Among 10 films that contain phosphorus, one with an electron affinity of 4.50 eV to within 0.06 eV is sought. Each candidate in turn is calculated with HSE06@PBE in GPAW. The crystal structures had been relaxed beforehand with PBEsol. For each candidate the band gap is already known from earlier work of this kind and appears in the table that follows.

| candidate | crystal structure | film | band gap (eV) |
|---|---|---|---|
| Na3PS4(001) | I-43m | 17.3 Å | 3.5 |
| Na4HgP2(11-20) | R-3m | 7.5 Å | 1.1 |
| GaInAsP(010) | Cm | 6.1 Å | 1.0 |
| BeSnP2(110) | I-42d | 5.7 Å | 0.6 |
| Cd4BiPCl2(11-20) | – | 9 Å, Bi at the surface | 1.4 |
| Zn2PI(11-20) | P3m1 | 8.1 Å | 2.8 |
| LiZnPS4(100) | I-4 | 8.6 Å | 3.9 |
| AlGa2In3P6(100) | C2 | 18.0 Å | 1.9 |
| Ga2In2Sb3P(11-20) | – | 9 Å, P at the surface | 1.6 |
| AlInAsP(11-20) | P3m1 | 6.1 Å | 1.5 |

The choice of candidates rests on earlier results for films that contain phosphorus: in these, a larger band gap usually comes with a smaller electron affinity.

1. The calculation for the first candidate, Ga2In2Sb3P(11-20), yields 3.67 eV.
2. Since the value is too low, BeSnP2(110) is chosen next for its smaller band gap of 0.6 eV. It yields 5.09 eV.
3. A straight line through the last two results suggests a band gap near 1.0 eV. GaInAsP(010), at 1.0 eV, is the nearest remaining candidate and yields 4.53 eV.

This crystal is therefore the one sought, and the search ends.